**Picking one of the crystals of space group P-3m1 that contain oxygen by its minimum direct gap**

We have 9 crystals of space group P-3m1 that contain oxygen. We want one with a minimum direct gap of 2.92 eV, give or take 0.09 eV. Each candidate is calculated in turn with PBE in GPAW.

For each candidate, earlier calculations provide the formation energy. These values are collected below.

| candidate | formation energy (eV/atom) |
|---|---|
| KAg3O2 | -0.36 |
| RbAg3O2 | -0.39 |
| LuYAl2O6 | -3.20 |
| Ba3Nb2PbO9 | -2.62 |
| CsAg3O2 | -0.43 |
| SrHfAl2O6 | -2.89 |
| HfSn2O6 | -2.05 |
| SiGeO4 | -2.01 |
| TiSiO4 | -2.78 |

Earlier results for crystals of space group P-3m1 that contain oxygen show a trend. Those with a higher formation energy mostly have a smaller minimum direct gap. We use this to guide the choice. We calculate KAg3O2 first. Its minimum direct gap is 1.40 eV. We are below the target. We pick a crystal with a lower formation energy. That is HfSn2O6, with -2.05 eV/atom, and it gives 2.17 eV. The last result is too low. So the next candidate has a lower formation energy: SrHfAl2O6, at -2.89 eV/atom. It gives 2.90 eV. This is the crystal we were looking for. Its result matches the target, 2.92 eV.